We searched for the share of Ag replaced by Na at which the lattice parameter a of Ag2GeS3 (Cmc2_1) equals 12.94 Å to within 0.06 Å. All runs used MACE-MPA-0 as implemented in MACE. The calculations are limited to 0, 25, 50, 75 and 100 %.

We started at 100 % and obtained 13.22 Å. Starting at the limit of the range, the first run gave too high a value. The remaining settings all lie on one side of it. Of these, 75 % comes next. Its run gives 12.97 Å. This lies within the tolerance of the target value. No further runs are needed.